A target ionisation energy among films with (100) faces

Here the search runs over 15 films with (100) faces, seeking an ionisation energy of 6.617 eV within 0.100 eV. We compute one candidate at a time, with PBE in CP2K.

We already have the band gap for each candidate from previous calculations:

```
candidate        crystal structure                    film  band gap (eV)
HfTiO4(100)                 Pmn2_1                   5.9 Å          4.095
SrCaTi2O6(100)               I-42m                   5.5 Å          3.159
LaAlO3(100)                 I4/mcm                   5.4 Å          3.656
ZrGeO4(100)                  I-4m2                   7.7 Å          2.664
Zr3Se2O4(100)                    –  7 Å, Se at the surface          0.217
BaSn2PbO6(100)               I-42m                  11.7 Å          0.697
Cd2HgTe2Se(100)              I-4m2                   6.9 Å          1.021
Sr2TiSnO6(100)                I4/m                   8.5 Å          2.266
AlPO4(100)                     I-4                   7.6 Å          3.666
GaIn2N3(100)                 I-4m2                   6.9 Å          0.635
Si5Ge(100)                    Imm2         5.8 Å, H-capped          1.533
SrI2(100)                     Pnma                   6.3 Å          4.005
LaNbSi2O8(100)               I-4m2                   3.5 Å          1.127
KAlBrF3(100)                     –  7 Å, Br at the surface          4.538
Cs2PdI2F4(100)                C2/m                  13.3 Å          0.662
```

For films with (100) faces, previous results suggest that the ionisation energy is mostly higher where the band gap is larger. The choice is guided by this.

The first candidate is GaIn2N3(100), with an ionisation energy of 5.362 eV. That is too low, so next we take a crystal with a larger band gap: ZrGeO4(100), whose band gap is 2.664 eV. It gives 6.569 eV. Since the result lies within the tolerance, this is the crystal sought and no further candidates need checking.